## Worked example: choosing among films with (11-20) faces by electron affinity

Using PBEsol+D3(BJ) calculations in SIESTA 5.4.2, one crystal at a time, we look among 13 films with (11-20) faces for an electron affinity of 3.78 eV, within 0.10 eV.

Earlier calculations give the band gap of each candidate, as listed in the table below.

| candidate | crystal structure | film | band gap (eV) |
|---|---|---|---|
| CdZnS2(11-20) | P3m1 | 5.9 Å | 2.530 |
| Cd2HgS3(11-20) | P3m1 | 6.2 Å | 1.643 |
| LaAgF4(11-20) | R-3m | 8.3 Å | 2.618 |
| ZnCdSe2(11-20) | R3m | 4.1 Å | 2.360 |
| CdS(11-20) | wurtzite | 6.2 Å | 2.265 |
| RbLaF4(11-20) | R-3m | 4.2 Å | 6.410 |
| Zn3Cd2S5(11-20) | R3m | 3.9 Å | 2.878 |
| KBiS2(11-20) | R-3m | 4.2 Å | 2.293 |
| MgHgS2(11-20) | R3m | 6.1 Å | 1.965 |
| Zn2AsBr(11-20) | R3m | 4.1 Å | 2.653 |
| AlInP2(11-20) | R3m | 8.1 Å | 1.334 |
| MgZnO2(11-20) | P3m1 | 9.8 Å | 2.196 |
| Sr2IN(11-20) | R-3m | 4.0 Å | 1.571 |

Earlier results for films with (11-20) faces show that band gap and electron affinity mostly move in opposite directions, so that a larger band gap tends to go with a smaller value of electron affinity. We use this to guide the choice among the candidates.

The search opens with MgZnO2(11-20), whose electron affinity is 3.45 eV.

We are below the target and therefore move to a smaller band gap. For MgHgS2(11-20), at 1.965 eV, we find 3.83 eV.

With this result the search ends, since the crystal matches the target of 3.78 eV.